Memo: which of the crystals that contain iron meets the wanted volume per atom

Out of 12 crystals that contain iron, I want one whose volume per atom comes to 11.01 Å³ within 0.40 Å³. The calculations use PBEsol in VASP 6.6.1, and I do them for one candidate at a time.

For each candidate I already have the mean atomic mass:

```
candidate    structure  mean atomic mass (u)
CrFeBi2O6           R3                    62
FeB4              Pnnm                    20
Al2FeCo3         P-3m1                    48
SmFe2Pb2        I4/mmm                   135
Ti2Fe4SnC       P4/mmm                    56
FePb2BiO6        Fm-3m                    78
FeCo2Ni2Pd3         Pm                    76
Fe2AsI           P-6m2                    78
Fe3NiN           Pm-3m                    48
FeCu              R-3m                    60
Fe2Co2NiPt3       I4mm                   109
InFePb            Ima2                   126
```

Among crystals that contain iron, a higher mean atomic mass has mostly gone with a larger volume per atom in earlier results, so I chose the next candidate on that basis.

The first candidate is FeCo2Ni2Pd3, with a volume per atom of 12.23 Å³.

The value lies above the target, which points to a lower mean atomic mass. The next candidate is CrFeBi2O6, with 62 u, and it yields 11.95 Å³.

Since the result is above the target, I picked a crystal with a lower mean atomic mass: FeCu, at 60 u. It gives 11.17 Å³.

This crystal meets the criterion, so I stopped after three runs.